At which share of Se replaced by S does the volume per atom of InSbSe (Pm) reach 34.06 Å³, within 0.10 Å³? Calculations with HSE06+D3 in VASP 6.6.1 can answer this. Runs were possible at a fixed set of settings only. These were 0, 25, 50, 75 and 100 %.

We start at 75 %. The result is 32.07 Å³. The result is below the target. We need a second point to learn the direction. At 100 %, we get 31.43 Å³. We went the wrong way. At 50 %, on the opposite side, the calculation gives 32.52 Å³. This is closer, but not there yet. We push on to 25 % and get 33.29 Å³. Right direction, too small a step. At 0 %, further on, the result is 34.03 Å³. The value is within the tolerance. No further runs are needed.

The following table gathers the runs described above, in the order they were done.

| share replaced (%) | volume per atom (Å³) |
|---|---|
| 75 | 32.07 |
| 100 | 31.43 |
| 50 | 32.52 |
| 25 | 33.29 |
| 0 | 34.03 |